Among 9 lead vacancies, I look for one whose defect formation energy is 1.409 eV within 0.100 eV. Each candidate gets its own PBE calculation in CP2K. Earlier calculations provide the outward shift of the neighbours for all candidates, as follows.

| candidate | crystal structure | defect | mean outward shift of neighbours (Å) |
|---|---|---|---|
| Ti2SnPb3O9 | Pm | Pb vacancy (site 3 of 3), cell of 29 atoms | 0.22 |
| CrPb2O5 | C2/m | Pb vacancy (3-fold site), cell of 31 atoms | 0.45 |
| WMoPb2O8 | I-4 | Pb vacancy (site 2 of 2), cell of 23 atoms | 0.25 |
| ZrTiPb2O6 | Pmm2 | Pb vacancy, cell of 29 atoms | 0.22 |
| Pd2PbAs2 | P4/nmm | Pb vacancy, cell of 29 atoms | -0.02 |
| Li3Pb | Fm-3m | Pb vacancy, cell of 31 atoms | 0.03 |
| ZrTi2Pb3O9 | Pmm2 | Pb vacancy (site 1 of 2), cell of 29 atoms | 0.12 |
| MgPb3Se4 | R-3m | Pb vacancy (site 2 of 2), cell of 31 atoms | 0.05 |
| Pb3TeSeS | P3m1 | Pb vacancy (next to 3 S and 3 Se), cell of 23 atoms | 0.17 |

The choice follows what earlier results show for lead vacancies, namely that the defect formation energy tends to rise with the outward shift of the neighbours.

I start with the Pb vacancy in Pd2PbAs2, which gives 0.859 eV.

The result is below the target. Next is the Pb vacancy in Li3Pb, with a larger outward shift of the neighbours of 0.03 Å, which gives 1.438 eV.

The result lies within the tolerance, so this crystal is the one sought.